The aim is to find the biaxial strain in the (100) plane at which the minimum direct gap of Ba2HfS4 (I4/mmm) reaches 0.900 eV, within 0.005 eV. This is determined by calculations with LDA in VASP 6.6.1. Prior to these calculations, all structures were relaxed with PBE. The set of admissible settings is restricted to -1.5, -0.75, 0, +0.75 and +1.5 %.

At −0.75 %, the starting point, the calculation returns 0.833 eV. The value falls short of the target, but one run alone does not indicate the direction of change. A second calculation at 0 % gives 0.866 eV.

From the last two points, a linear estimate puts the target at roughly +0.77 %. Using +0.75 %, the nearest available setting, the calculation gives 0.885 eV. Fitting a straight line to the two most recent runs gives an estimate of about +1.34 %. The nearest setting that can be used is +1.5 %, where the result is 0.897 eV. The target is met at +1.5 %, where the value is 0.897 eV. This concludes the search after four runs.